Using CP2K with PBEsol, I looked for the pressure at which the lattice parameter a of ScGaO3 (R3c) came to 5.1543 Å, allowing a deviation of 0.0030 Å. Runs were possible at 0, 2.5, 5, 7.5 and 10 GPa and at no other settings.

The starting point was 0 GPa, and the run there gave 5.1895 Å. With the result too high, I used the fact that pressure usually shortens the lattice parameters to pick the side of the next step. 2.5 GPa gave 5.1721 Å. A straight line through the last two runs reached the target at about 5.1 GPa. The nearest available setting was 5 GPa, which gave 5.1562 Å. That matched the target of 5.1543 Å within the tolerance, so I stopped.